To find the strain along [1-100] under uniaxial stress at which the density of Zr3NbC4 (R-3m) comes to 6.802 g/cm³ (within 0.007 g/cm³), I ran PBE calculations in VASP. Keep in mind that calculations could only be done for -1.2, 0, +1.2 and +2.4 %.

I began at 0 % and got 6.849 g/cm³.

Given that stretching a crystal usually lowers its density and that the result is too high, +2.4 % is next. That run returned 6.755 g/cm³.

Linearly, the last two runs point to about +1.2 %. I used +1.2 %, the nearest setting, and got 6.802 g/cm³.

That is within tolerance of the target, so the search stops here.

Below is each run mentioned above, listed in the order it was made.

```
strain (%),density (g/cm³)
0,6.849
2.4,6.755
1.2,6.802
```